The search concerns 11 films that contain oxygen, and the goal is an ionisation energy of 5.9 eV, within 0.1 eV. With PBE in VASP, the candidates are calculated one at a time. For every candidate the mean nearest-neighbour distance is already known from earlier calculations. The table below collects these values.

```
candidate         crystal structure                    film  mean nearest-neighbour distance (Å)
LaTi2TaO8(100)                I-4m2                   3.5 Å                                 1.86
La4S5O(010)                      Cm                   8.6 Å                                 2.60
HgWTeO6(100)                P-42_1m                  10.6 Å                                 1.89
ScInO3(100)                    C2/m                   5.8 Å                                 2.07
MgWO4(001)                     P2/c                   5.0 Å                                 1.82
LaNbSi2O8(100)                I-4m2                   3.5 Å                                 1.73
MgZnO2(100)                  Pmn2_1                   5.0 Å                                 1.92
Mg3Zn2Cd3O8(100)                  –  8 Å, Cd at the surface                                 2.12
Si5Se2O8(001)                     –  9 Å, Se at the surface                                 1.69
Cu3AuSO(11-20)                  R3m                  13.1 Å                                 1.98
Ga2O3(100)                     C2/m                   6.1 Å                                 1.89
```

For films that contain oxygen, earlier results link a larger mean nearest-neighbour distance to a lower ionisation energy in most cases. The choice of the next candidate follows this rule.

We begin with La4S5O(010), which gives 4.5 eV.

Below the target as it is, this result calls for a crystal with a smaller mean nearest-neighbour distance. The choice falls on ScInO3(100), with 2.07 Å, which gives 6.1 eV.

According to a straight line through the two most recent results, the target corresponds to a mean nearest-neighbour distance of about 2.14 Å. Of the crystals not yet calculated, Mg3Zn2Cd3O8(100), with 2.12 Å, lies nearest, and it gives 4.6 eV.

No further candidate remains whose mean nearest-neighbour distance lies between 2.07 Å and 2.12 Å, the range in which the results so far and the rule of the search locate a crystal with 5.9 eV. The best approach to it was made by ScInO3(100), at 6.1 eV, and the search is concluded.